Among 14 crystals that contain barium, a crystal with a band gap of 4.34 eV, within 0.20 eV, is sought. Each candidate is calculated in turn with PBE+D4 using CP2K. Values of volume per atom for all candidates are available from previous calculations:

| candidate | volume per atom (Å³) |
|---|---|
| BaCl2 (P-62m) | 29.9 |
| BaSr2Cl6 (P-6) | 26.9 |
| Ba4P2ClF (C2/m) | 32.9 |
| K5Ba2Sb3 (I4/mmm) | 44.7 |
| BaLiCl3 (cubic perovskite) | 22.9 |
| Ba2CaBiN (P4/mmm) | 31.4 |
| BaLiF3 (cubic perovskite) | 13.0 |
| BaAgAs (P6_3/mmc) | 27.8 |
| Ba2H3NO6 (P-62m) | 13.7 |
| BaBiIO2 (Cmcm) | 25.7 |
| BaSr (CsCl type) | 59.9 |
| BaCdCl2F2 (R-3m) | 25.0 |
| Ba3BiP (P6_3/mmc) | 41.5 |
| BaHgCl2F2 (R-3m) | 26.1 |

As a guide, earlier data on crystals that contain barium show that the band gap is mostly smaller for those whose volume per atom is larger.

Candidate 1 is BaSr, and the result is 0.00 eV. Too low. Moving to a smaller volume per atom, the next candidate is Ba4P2ClF (32.9 Å³), with a result of 1.36 eV. The value lies below the target, so BaLiF3, whose volume per atom is smaller at 13.0 Å³, is calculated next. It gives 6.64 eV. From a straight line through the last two results, the target corresponds to a volume per atom of about 21.7 Å³. The nearest candidate left is BaLiCl3, with 22.9 Å³. It gives 4.28 eV. This crystal therefore meets the criterion, and the search stops after four runs.